**Finding a crystal with a set maximum zone-centre phonon frequency without LO shift among crystals of three elements**

Among 11 crystals of three elements, the aim was a maximum zone-centre phonon frequency without LO shift of 1107.5 cm⁻¹ to within 30.0 cm⁻¹. Each candidate was calculated in turn with SevenNet-0 in SevenNet 0.13.0.

From earlier calculations, the candidates had the following values of mean nearest-neighbour distance:

\begin{tabular}{lr}
\hline
candidate & mean nearest-neighbour distance (Å) \\
\hline
Hf4C3O (R-3m) & 2.2552 \\
SnSiO4 (P6\_3) & 1.6796 \\
Co4GePb (P-6m2) & 2.4290 \\
ZrSi3C4 (P3m1) & 1.9153 \\
MgNb2S6 (P4\_2/mnm) & 2.4276 \\
AlPO4 (I-4) & 1.5729 \\
FeNi6Pt (Cmmm) & 2.4704 \\
CoPdSi2 (P2\_1) & 2.3588 \\
Cs3MgBr5 (I4/mcm) & 3.0483 \\
Rb2Sn2O3 (R-3m) & 2.3814 \\
Ru2AsP (Pmn2\_1) & 2.4012 \\
\hline
\end{tabular}

In earlier results for crystals of three elements, the maximum zone-centre phonon frequency without LO shift was mostly lower when the mean nearest-neighbour distance was larger. The candidates were chosen with this in mind. First, FeNi6Pt was calculated and gave 260.0 cm⁻¹. Since the result was too low, we chose SnSiO4, with a smaller mean nearest-neighbour distance of 1.6796 Å. It gave 1107.0 cm⁻¹. This was the crystal the search had been looking for, found after two runs.